This search determines which of 10 crystals of space group P-4m2 reaches a band gap of 1.89 eV within 0.08 eV. The band gap is obtained with PBE in FLEUR, for one candidate per run. Structural relaxation was performed separately, with r2SCAN. Candidates and their known mean atomic mass:

| candidate | mean atomic mass (u) |
|---|---|
| ZnCdSe2 | 83.93 |
| In2PN | 68.66 |
| LaNbO4 | 49.30 |
| ScNbO4 | 33.64 |
| ZrTiO4 | 33.85 |
| HfSnC2 | 80.31 |
| YNbO4 | 40.97 |
| GaAlSb2 | 85.06 |
| Si3Ge | 39.22 |
| In2SbN | 91.35 |

The choice is guided by earlier results for crystals of space group P-4m2: in these, the band gap is mostly smaller where the mean atomic mass is higher. Run 1, In2PN: 0.00 eV. Since the value falls short of the target, the search moves to a lower mean atomic mass. ScNbO4, at 33.64 u, gives 1.91 eV. This crystal meets the criterion, which concludes the search.